## Matching a target effective electron mass within crystals that contain selenium

We calculate the effective electron mass of 9 crystals that contain selenium one by one with mBJ in VASP until one reaches 0.34 mₑ within 0.01 mₑ. We relax the crystal structures with PBE+D3(BJ) before these calculations.

The table shows the band gap of every candidate, taken from earlier calculations.

```
candidate	structure	band gap (eV)
Sb2SeSI2	Pmn2_1	1.851
In2TeSe	R3m	0.745
SbAsSeSI2	P2_1	1.712
Sn3Se2S4	Cm	1.592
BiSbTeSeS	R3m	1.013
SbAsSeSI2	Pm	1.627
As2SeSI2	Pmn2_1	1.499
Hf2SeS3	P3m1	1.211
Ga2SeS	P6_3mc	2.027
```

The search relies on earlier results for crystals that contain selenium, in which a larger band gap mostly comes with a larger effective electron mass.

Our first calculation, for BiSbTeSeS, yields an effective electron mass of 0.19 mₑ. Too low. We therefore turn to As2SeSI2, whose band gap is larger at 1.499 eV, and obtain 0.29 mₑ. The linear estimate through the last two points is a band gap of 1.742 eV. The nearest candidate still open is SbAsSeSI2 (P2_1), with 1.712 eV. The result is 0.37 mₑ. A linear estimate from the last two results suggests a band gap of roughly 1.632 eV. The closest remaining candidate is SbAsSeSI2 (Pm), with 1.627 eV, whose calculation yielded 0.35 mₑ. This is the crystal in question, and the search ends after four runs.